**Screening crystals of space group R32 by their band gap**

Which of these 9 crystals of space group R32 has a band gap of 5.1 eV, within 0.2 eV? The band gap is calculated for one candidate at a time with r2SCAN in GPAW 26.7.0.

The mean atomic mass of each candidate is known in advance and listed here.

| candidate | mean atomic mass (u) |
|---|---|
| Mg5In | 39 |
| ZnIn5 | 107 |
| LuYO3 | 62 |
| Al2PbB2O7 | 33 |
| BaHfAl2O6 | 47 |
| SrHfAl2O6 | 42 |
| CaHfAl2O6 | 37 |
| BaAl2SnO6 | 41 |
| Nb3Pt2Mo3 | 120 |

Among crystals of space group R32, a higher mean atomic mass has mostly gone with a smaller band gap in earlier results. That guides the choice here.

1. We start with ZnIn5 and get 0.0 eV.
2. The value falls short, so we pick Al2PbB2O7, with a lower mean atomic mass of 33 u. Its result is 5.0 eV.

This is the one. No further candidates are needed.